For Ni2Ge (P6_3/mmc), we seek the pressure at which the density comes to 8.939 g/cm³ within 0.010 g/cm³, using MACE-MPA-0 calculations in MACE. Calculations are available only at 0, 1.5, 3, 4.5 and 6 GPa, so the answer must be chosen from these settings.

In the first run, at 0 GPa, the value obtained is 8.859 g/cm³. Because pressure raises the density, a value that is too low calls for a move to 1.5 GPa. That setting gives 8.935 g/cm³. With this result inside the tolerance, the search stops.